# Finding the right biaxial strain in its plane for a chosen film height in In6TeSe3S2 (single layer)

We look for the biaxial strain in its plane that gives In6TeSe3S2 (single layer) a film height of 5.697 Å, within 0.008 Å. Each run is a PBE calculation in VASP. Runs were possible at a fixed set of settings only. These were -1.2, 0, +1.2 and +2.4 %.

The first run is at 0 %. It gives 5.636 Å. That is too low. One run does not show which way to go, so we try +2.4 %. It gives 5.528 Å. A straight line through the last two runs hits the target at about -1.4 %. The nearest available setting is -1.2 %. It gives 5.692 Å. The target is reached, and the search ends after three runs.